At what share of Sc replaced by Y does the lattice parameter a of ScB2 (P6/mmm) reach 3.269 Å, to within 0.008 Å? We answer this with r2SCAN calculations in VASP. Calculations are available only at 0, 25, 50, 75 and 100 %, so the answer has to be one of these settings.

We begin at 100 % and obtain 3.300 Å.
Starting from the end of the range gave a value that was too high. That leaves settings on one side only. With 50 % the result is 3.227 Å.
The linear estimate from the last two runs is about 79 %. The nearest setting we can use is 75 %, giving 3.265 Å.
With 3.265 Å at 75 %, the target of 3.269 Å is met, after three runs.